Among 9 crystals that contain bromine, which reaches an effective hole mass of 0.54 mₑ to within 0.02 mₑ? FLEUR calculations with PBE, one candidate at a time, will tell. Structures were relaxed beforehand with PBEsol. The band gap of each candidate is known from earlier calculations:

```json
[
  {"candidate": "Li5BrCl4 (R-3m)", "band gap (eV)": 5.3},
  {"candidate": "Sr2H2BrCl (P4mm)", "band gap (eV)": 3.8},
  {"candidate": "CsSnBrCl2 (P4/mmm)", "band gap (eV)": 0.3},
  {"candidate": "CuAgBr2 (P3m1)", "band gap (eV)": 0.4},
  {"candidate": "LiAg3Br4 (Pm-3m)", "band gap (eV)": 0.8},
  {"candidate": "TlBr (CsCl type)", "band gap (eV)": 1.7},
  {"candidate": "MgSnPbBr6 (P312)", "band gap (eV)": 1.8},
  {"candidate": "MgAgHBr2 (Pmmm)", "band gap (eV)": 2.1},
  {"candidate": "In3Br2Cl (P-6m2)", "band gap (eV)": 1.0}
]
```

The band gap serves as a guide here, since earlier results for crystals that contain bromine show that a larger band gap mostly comes with a larger effective hole mass.

First run: In3Br2Cl, giving 0.23 mₑ. Too low, so next comes a crystal with a larger band gap: MgAgHBr2, at 2.1 eV. It gives 0.92 mₑ. Linear estimate: band gap ≈ 1.5 eV. Closest remaining candidate: TlBr, at 1.7 eV. Result: 0.32 mₑ. A straight line through the last two results puts the target at a band gap of about 1.8 eV. Nearest among the rest is MgSnPbBr6 (1.8 eV), which gives 0.54 mₑ. This is the crystal that was looked for. Total: four runs.